Which of 12 crystals that contain vanadium has a Fermi velocity of 3.248 ×10⁵ m/s, to within 0.060 ×10⁵ m/s? We calculate the Fermi velocity for one candidate at a time, using TPSS in VASP. Before these calculations, the structures were relaxed with PBEsol, a different method.

The mean atomic mass is already known for every candidate and is listed in the table below.

```
candidate        mean atomic mass (u)
VMoN2 (P-6m2)                      44
ZrVSiGe (Pmm2)                     61
VAs (NiAs type)                    63
VCuSeS (Pmm2)                      56
HfVCN (R3m)                        64
TaVTe2 (R-3m)                     122
VCuTeSe (Pmm2)                     80
VSe (NiAs type)                    65
TiVCN (P3m1)                       31
VCuSeO (Pmm2)                      52
VAlGe2 (R3m)                       56
VAl3 (I4/mmm)                      33
```

For crystals that contain vanadium, earlier results indicate that mean atomic mass and Fermi velocity mostly rise together: those with a higher mean atomic mass tend to have a higher Fermi velocity. We let this steer the search.

1. First we calculate VCuSeS and obtain a Fermi velocity of 2.823 ×10⁵ m/s.
2. We are below the target and therefore move to a higher mean atomic mass. For VSe, at 65 u, we find 3.256 ×10⁵ m/s.

We have therefore found the crystal we were looking for, after two runs in total.